## Search among crystals that contain strontium for a given formation energy

The question is which of 9 crystals that contain strontium reaches a formation energy of -0.4191 eV/atom, with a tolerance of 0.0900 eV/atom. Candidates are calculated individually with PBEsol in VASP 6.6.1.

The volume per atom of each candidate is known from earlier calculations and is listed below.

```
candidate                  volume per atom (Å³)
SrGa3Pt (I4mm)                           20.143
Sr3SiO (Pm-3m)                           24.926
SrAlPt (P-6m2)                           24.192
SrCaGaSbO6 (I-4)                         11.883
SrRuO3 (cubic perovskite)                11.960
SrHfS3 (P4mm)                            24.075
Sr4ZrHf2SnO12 (P2/m)                     13.482
Sr2ZrSnO6 (P4/mbm)                       13.507
SrCd2As2 (R-3m)                          25.732
```

For crystals that contain strontium, earlier results link a larger volume per atom with a higher formation energy in most cases. Candidates are picked on that basis.

1. For the first candidate, SrCaGaSbO6, the formation energy comes out as -2.3396 eV/atom.
2. Below target. Next is SrHfS3, chosen for its larger volume per atom (24.075 Å³), with the result -1.7391 eV/atom.
3. The value falls short of the target, so the search moves to a larger volume per atom. SrCd2As2, at 25.732 Å³, gives -0.4329 eV/atom.

The value falls inside the tolerance. This is the crystal the search was for.